This memo reports a search for the strain along [001] under uniaxial stress at which V7Ru (I4/mmm) has a volume per atom of 13.24 Å³, to within 0.01 Å³. All runs use PET-OMat-S in UPET 0.3.1. Only the following settings can be checked: -4.5, -3, -1.5 and 0 %.

Run 1 was made at 0 % and gave 13.39 Å³. At this stage the value is too high. Given that stretching a crystal usually gives it more volume, −3 % is the setting to try. It returns 13.24 Å³. The result meets the target (13.24 Å³) within tolerance. Search complete.